## Using the biaxial strain in the (0001) plane to bring the strain normal to the plane of GaInTeSe (R3m) to a wanted value

Problem: at which biaxial strain in the (0001) plane does the strain normal to the plane of GaInTeSe (R3m) reach 1.18 %, within 0.20 %? We answer this with PBE+D3(BJ) calculations in VASP 6.6.1. Calculations are available only at the following settings: -3, -1.5, +1.5 and +3 %.

The first run, at -3 %, gives 2.03 %. Physics tells us that a crystal that is stretched in a plane usually gets thinner across it. With the current value too high, the search moves to -1.5 %, which gives 1.06 %. Here the result meets the target within the tolerance, and the search is complete after two runs. Between the runs, an interpolation puts exactly 1.18 % at roughly -1.69 %.